**Searching crystals of space group F-43m for a target band gap**

Search over 10 crystals of space group F-43m. Target band gap: 2.3 eV within 0.1 eV. Each candidate is a separate LDA calculation in GPAW 26.7.0. The input structures had been relaxed with r2SCAN first. The table lists the mean atomic mass of all candidates, known beforehand.

| candidate | mean atomic mass (u) |
|---|---|
| ZnAl4CdO8 | 29.6 |
| ZnIn4CdO8 | 54.6 |
| CsTlSnCl6 | 74.3 |
| ZnGa4CdO8 | 41.8 |
| KBaZrNbO6 | 45.7 |
| GeSn14C | 109.2 |
| BaSrHfNbO6 | 59.2 |
| RbKInCuCl6 | 51.6 |
| AuHg2Bi | 201.8 |
| ZrSiO4 | 30.6 |

Among crystals of space group F-43m, a higher mean atomic mass mostly goes with a smaller band gap. This is known from earlier results. The search uses it to pick candidates.

The first candidate is AuHg2Bi. Its band gap comes out as 0.0 eV.

Too low. So the next pick has a lower mean atomic mass. CsTlSnCl6, with 74.3 u, gives 2.4 eV.

This crystal fits. The search is complete after two runs.